**Finding the pressure at which HgSe (P3_221) reaches a given density**

The task is to determine the pressure that brings the density of HgSe (P3_221) to 8.944 g/cm³, allowing a deviation of 0.030 g/cm³. Each run is an r2SCAN+D3(BJ) calculation in VASP. Consider only 0, 0.5, 1 and 2 GPa, since runs at any other setting are not possible here.

At 0 GPa, the calculation yields 8.780 g/cm³. With the value too low, the next setting is chosen on the side indicated by the fact that pressure raises the density. This is 1 GPa, and the result is 9.104 g/cm³.

From the last two runs, a linear estimate gives 0.51 GPa. The run at the nearest setting, 0.5 GPa, yields 8.956 g/cm³. This lies within the tolerance, and the search ends.

All runs are tabulated below in the order performed.

| pressure (GPa) | density (g/cm³) |
|---|---|
| 0 | 8.780 |
| 1 | 9.104 |
| 0.5 | 8.956 |